Selecting crystals that contain germanium by their minimum direct gap: a worked example

We search 12 crystals that contain germanium for one with a minimum direct gap of 1.889 eV, within 0.050 eV. One candidate at a time is calculated with B3LYP in PySCF 2.15.1. The structures used here are not relaxed with the same method. They were relaxed earlier with PBEsol. Below, the candidates are listed together with their mean atomic mass, which is known beforehand.

```
candidate,structure,mean atomic mass (u)
SiGe,wurtzite,50.36
ZnCu2GeSe4,I-42m,72.62
Si5Ge3,Pmm2,44.79
GeTe,R3m,100.11
SiGe3,P3m1,61.49
Si3Ge,P3m1,39.22
Ba3GeS4,Pm-3m,76.61
ZnCu2GeS4,I-42m,49.17
SiGe,P-3m1,50.36
Si5Ge3,P-43m,44.79
SiGe3,P-3m1,61.49
GeC,wurtzite,42.32
```

To decide which candidate to try, we use what is known about crystals that contain germanium. Earlier results show that those with a higher mean atomic mass mostly have a smaller minimum direct gap.

The first candidate is SiGe (wurtzite). Its minimum direct gap comes out as 1.680 eV. Too low. Following the rule of thumb, we pick Si5Ge3 (Pmm2), with a lower mean atomic mass of 44.79 u. The result is 1.850 eV. No further crystals need to be checked, because this result is within the tolerance. This crystal is the one that was looked for.